Finding the biaxial strain in the (0001) plane at which SiO2 (P6_222) has a desired strain normal to the plane

This study addressed the biaxial strain in the (0001) plane required for a strain normal to the plane of 1.289 % in SiO2 (P6_222), within 0.300 %. The strain normal to the plane was calculated with PBEsol using the unnamed plane-wave code. Only the settings -2.4, -1.2, +1.2 and +2.4 % were available for the calculations.

The first run, at +2.4 %, gave -2.943 %.

It is known that a crystal that is stretched in a plane usually gets thinner across it. As the current value was too low, -1.2 % was tried next and yielded 1.413 %. This met the target of 1.289 % within the tolerance, completing the search after two runs.